**Looking for the pressure that gives SrCN2 (R-3m) the wanted volume per atom**

Looking for the pressure that puts the volume per atom of SrCN2 (R-3m) at 15.55 Å³ to within 0.08 Å³, using PBEsol calculations in Quantum ESPRESSO 7.5. The available settings are limited to 0, 2, 4, 6 and 8 GPa, and the answer must be sought among these.

At 0 GPa the first run comes out at 16.84 Å³. The value so far is too high. Since pressure lowers the volume per atom, the next run uses 4 GPa, which gives 15.88 Å³.

From a straight line through the two latest results, the target should be near 5.4 GPa. At 6 GPa, the closest option, the result is 15.50 Å³. Close enough to 15.55 Å³, so we're done.